The aim here is to find the pressure at which the lattice parameter a of CaZrO3 (cubic perovskite) reaches 4.0846 Å, within 0.0020 Å. The calculations use PBEsol in Quantum ESPRESSO. The settings available for the runs were 0, 1.5, 3 and 4.5 GPa, and no others.

The first run, at 0 GPa, gives 4.0952 Å. The value so far is too high. Since pressure usually shortens the lattice parameters, the next setting should lie on the side that corrects this, so we try 3 GPa, which gives 4.0716 Å. A straight line through the last two runs reaches the target at about 1.3 GPa. The nearest available setting is 1.5 GPa, which gives 4.0832 Å. The result is within the tolerance, so the search is complete after three runs in total.